**Target maximum atomic spin moment among films with (010) faces that contain silicon**

Target: a maximum atomic spin moment of 0.580 μB, within 0.020 μB, among 11 films with (010) faces that contain silicon. Each candidate is calculated in turn with PBE in GPAW 26.7.0.

Earlier calculations give the mean nearest-neighbour distance of each candidate, listed below.

```
candidate,crystal structure,film,mean nearest-neighbour distance (Å)
TiMoSi2(010),–,"8 Å, Mo at the surface",2.64
HfTi2NbSi4(010),–,"10 Å, Nb at the surface",2.51
CoPtSi2(010),–,"7 Å, Co at the surface",2.25
TiPtSi2(010),–,"7 Å, Ti at the surface",2.46
LaCeAl2Si2(010),Imm2,8.5 Å,2.68
Ti4AlGaSi2(010),–,"10 Å, Al at the surface",2.55
La2Ni2SiC3(010),–,"9 Å, Si at the surface",1.98
HfTi2TaSi4(010),–,"10 Å, Ta at the surface",2.51
ZrHfTi2Si4(010),–,"10 Å, Zr at the surface",2.52
Ti4GaSi2Ge(010),–,"10 Å, Ge at the surface",2.53
Ti4GaCdSi2(010),–,"10 Å, Cd at the surface",2.61
```

Earlier results for films with (010) faces that contain silicon show that those with a larger mean nearest-neighbour distance mostly have a larger maximum atomic spin moment, which guides the choice.

First, ZrHfTi2Si4(010) is calculated: 0.150 μB. To raise the result, LaCeAl2Si2(010) is chosen for its larger mean nearest-neighbour distance of 2.68 Å. It gives 0.855 μB. The last two results, joined by a straight line, point to a mean nearest-neighbour distance of about 2.62 Å. The nearest candidate left is Ti4GaCdSi2(010) (2.61 Å), which gives 0.671 μB. A linear estimate from the last two results gives a mean nearest-neighbour distance of about 2.58 Å. The closest remaining candidate, Ti4AlGaSi2(010) at 2.55 Å, yields 0.572 μB. With the target of 0.580 μB met within tolerance, this crystal ends the search. In total, four runs were made.